A search of crystals of space group Pm for a prescribed mean nearest-neighbour distance

The question is which of 16 crystals of space group Pm has a mean nearest-neighbour distance of 2.61 Å, within 0.01 Å. The mean nearest-neighbour distance is calculated for one candidate at a time with Stillinger-Weber in LAMMPS.

The following table lists the candidates together with the mean atomic mass of each, already known.

```
candidate       mean atomic mass (u)
Zn2Cd2TeSeS2                   78.28
ZnCd3Te2Se2                   101.97
Zn7HgSe8                       80.63
Zn2Hg2TeSe3                   112.06
ZnCd2HgS4                      77.38
ZnHg3TeSe2S                   123.09
Zn2Cd2TeSe3                    90.01
Zn8SeS7                        51.65
ZnCd2HgTe4                    125.15
Zn4TeSeS2                      66.53
ZnCd2HgSe4                    100.83
Zn2Hg4Te3Se3                  129.40
Zn8TeSe3S4                     63.49
ZnHg3Te2Se2                   135.04
CdHgTeSe                      129.89
Zn8Cd2Te3Se4S3                 77.14
```

Earlier results for crystals of space group Pm show that those with a higher mean atomic mass mostly have a larger mean nearest-neighbour distance. This guides the choice of the next candidate.

Starting with ZnCd3Te2Se2, one obtains 2.59 Å. Being below the target, the result points to a crystal with a higher mean atomic mass. For Zn2Hg2TeSe3, with 112.06 u, the calculation gives 2.52 Å. The rule of thumb fails for Zn2Hg2TeSe3, whose result moved away from the target. Factors other than the mean atomic mass evidently contribute, and further candidates are examined. Since the value is too low, the search moves to a higher mean atomic mass and takes ZnHg3Te2Se2 (135.04 u), which yields 2.62 Å. With this result the search among the crystals is complete, after three runs.